The question addressed is at which biaxial strain in the (100) plane the volume per atom of SrFeCO2 (P4/mmm) comes to 11.78 Å³, within 0.03 Å³. It is answered with PBEsol calculations in GPAW. The available settings are limited to -2.4, -1.2, 0, +1.2 and +2.4 %.

At −2.4 %, a value of 11.17 Å³ is obtained in the first run. Because stretching a crystal usually gives it more volume, and the value so far is too low, the search was moved to 0 %. A value of 11.50 Å³ was found. From a straight line through the two most recent results, the target is expected near +2.0 %. At +2.4 %, the closest available setting, 11.80 Å³ is obtained. This meets the target: at +2.4 %, a value of 11.80 Å³ is obtained.

The runs described above are collected in the following table in chronological order.

| strain (%) | volume per atom (Å³) |
|---|---|
| −2.4 | 11.17 |
| 0 | 11.50 |
| 2.4 | 11.80 |